Here the question is which of 13 crystals that contain titanium gives a Fermi velocity of 4.9 ×10⁵ m/s. A deviation of 0.1 ×10⁵ m/s is allowed. The Fermi velocity is calculated candidate by candidate, using revPBE in VASP. Each candidate's mean nearest-neighbour distance comes from an earlier calculation. The table gathers these values.

\begin{tabular}{lr}
\hline
candidate & mean nearest-neighbour distance (Å) \\
\hline
TiSnC2 (R-3m) & 2.270 \\
Ti3Sn (Cu3Au type) & 2.964 \\
TiRe2Mo (Heusler) & 2.713 \\
TiC (rock salt) & 2.178 \\
TiAgS2 (R3m) & 2.560 \\
TiSi (Cmmm) & 2.650 \\
TiN (rock salt) & 2.136 \\
TiMn2Mo (Heusler) & 2.586 \\
TiMo (CsCl type) & 2.755 \\
TiCr2Mo (Heusler) & 2.620 \\
Ti2Pd (I4/mmm) & 2.766 \\
TiCo2Mo (Heusler) & 2.610 \\
TiTa (Cmmm) & 2.853 \\
\hline
\end{tabular}

Among crystals that contain titanium, a larger mean nearest-neighbour distance mostly goes with a lower Fermi velocity. Earlier results show this. We use it to pick the next candidate.

The first candidate is TiMn2Mo. Its Fermi velocity comes out at 3.4 ×10⁵ m/s.

This lies below the target. A smaller mean nearest-neighbour distance should help. TiSnC2 is taken next, with a mean nearest-neighbour distance of 2.270 Å. The result is 4.9 ×10⁵ m/s.

This is the crystal we were looking for.